## Search over biaxial strain in the (0001) plane for a chosen band gap of WMoSe2S2 (P3m1)

This section looks for the biaxial strain in the (0001) plane that gives WMoSe2S2 (P3m1) a band gap of 0.614 eV, within 0.020 eV. All runs use r2SCAN+rVV10 in the unnamed plane-wave code. Calculations are available only at -2, -1, 0 and +1 %.

The search starts at +1 %. The result is 0.275 eV. The first run used an extreme setting. Its value was too low. Only settings on one side remain. The next run uses 0 %. It gives 0.469 eV.

A linear estimate gives about −0.7 %. The run is made at −1 %, as close as the settings allow. The result is 0.608 eV. The result matches the target of 0.614 eV within the tolerance. No further run is needed.